## Setting the band gap of GeSe (single layer) through the choice of biaxial strain in its plane

Which biaxial strain in its plane gives GeSe (single layer) a band gap of 1.32 eV, within 0.02 eV? Runs with PBEsol in FLEUR settle it. Relaxation of the structures had been done earlier, with PBE. Calculations are limited to the settings 0, +1.5, +3 and +6 %.

The run at 0 % comes first and returns 1.12 eV.

With the starting setting at one end of the range giving too low a value, all remaining candidates lie on one side. Running +3 % gives 1.31 eV. That meets the target 1.32 eV within the tolerance. Search complete after two runs.